### Finding the strain along [001] under uniaxial stress that gives In2AsP (P-4m2) a desired volume per atom

Using tblite with GFN1-xTB, we looked for the strain along [001] under uniaxial stress at which In2AsP (P-4m2) attains a volume per atom of 27.13 Å³, accepting results within 0.01 Å³. Runs are available at -2, -1, 0, +1 and +2 % and at no other settings.

Beginning at +1 %, we find 27.30 Å³. The value so far is too high. Since stretching a crystal usually gives it more volume, the next run moved to −1 %, which gave 27.19 Å³.

From a straight line through the last pair of results, the target should be reached near −2.1 %. The nearest setting available to us is −2 %, and it yields 27.13 Å³. That result lies within the tolerance, and no further runs were needed. The search took three runs in total.